The aim was to find the pressure for which VO2 (I4/m) has a density of 4.121 g/cm³, to a tolerance of 0.030 g/cm³. Calculations were carried out with PBE in the unnamed plane-wave code. Runs are available at 0, 5, 10 and 15 GPa and at no other settings.

The search started at 0 GPa, where the value obtained was 3.782 g/cm³. It is known that pressure raises the density. With the current value too low, the search moved to 5 GPa, where the result was 3.963 g/cm³. From a linear estimate through the last two runs, the target should be reached at roughly 9.4 GPa. At 10 GPa, the closest accessible setting, the value was 4.125 g/cm³. The result is within the tolerance, and no further runs were needed. In total the search took three runs.

For reference, the runs described above are summarised below in chronological order.

```
pressure (GPa),density (g/cm³)
0,3.782
5,3.963
10,4.125
```